The question considered here is which biaxial strain in its plane brings the ionisation energy of MnCu2Br6 (single layer) to 6.039 eV, to within 0.005 eV. It is answered by calculations in GPAW 26.7.0 with PBE. Runs were possible at 0, +0.75, +1.5 and +3 % only, and the discussion below is confined to these settings.

At +3 %, the initial calculation yields a value of 6.113 eV.
An extreme setting was chosen for the first run, and the result exceeds the target. Consequently the search is confined to one side of the range. The next run, at +1.5 %, returns 6.067 eV.
Linear estimation from the two latest runs suggests a setting of about +0.59 %. The nearest available choice, +0.75 %, is calculated next and yields 6.041 eV.
This lies within the tolerance, and the search therefore ends after three runs.